**Finding the biaxial strain in the (001) plane at which TiNbAl2Ru4 (P4/mmm) reaches a set mean nearest-neighbour distance**

Aim of these runs: find the biaxial strain in the (001) plane at which the mean nearest-neighbour distance of TiNbAl2Ru4 (P4/mmm) comes to 2.67 Å within 0.01 Å. Method: r2SCAN, program: GPAW. My calculations are restricted to -2, -1, 0, +1 and +2 %, so the answer has to come from those runs.

Run 1, at 0 %, gives 2.64 Å.

The value so far is too low. Since stretching a crystal usually moves its atoms apart, I moved to +2 %, which gives 2.67 Å.

That is within the tolerance, so I stop here after two runs.